We want to know at what shear strain between [100] and [001] the mean nearest-neighbour distance of NbV (Cmmm) comes to 2.6368 Å, give or take 0.0010 Å. To find out, we run r2SCAN in GPAW. Runs can only be done at the following settings: 0, +0.75, +1.5 and +2.25 %.

Our starting point is 0 %, with a result of 2.6653 Å. The first run used the setting at one end of the range, and its result was already too high. That leaves only the settings on one side, so the next run uses +0.75 %, which gives 2.6558 Å. The linear estimate from the last two runs is about +2.25 %. At +2.25 %, the nearest available setting, we get 2.6366 Å. The result lies within the tolerance, which completes the search.